This search targets a band gap of 1.840 eV, within 0.004 eV, for Sr2ZrTiO6 (P4/mmm). The variable is the pressure, and LDA calculations in the unnamed code supply each value. Runs are available at 0, 2, 4 and 6 GPa and at no other settings.

The search starts at 2 GPa, where the result is 1.868 eV.

The first value is too high, but the way down is not yet clear. A run at 6 GPa gives 1.921 eV.

The two most recent runs define a straight line that meets the target at about −0.1 GPa. The run at 0 GPa, the nearest available setting, gives 1.839 eV.

This is within the tolerance of the target value, so the search ends.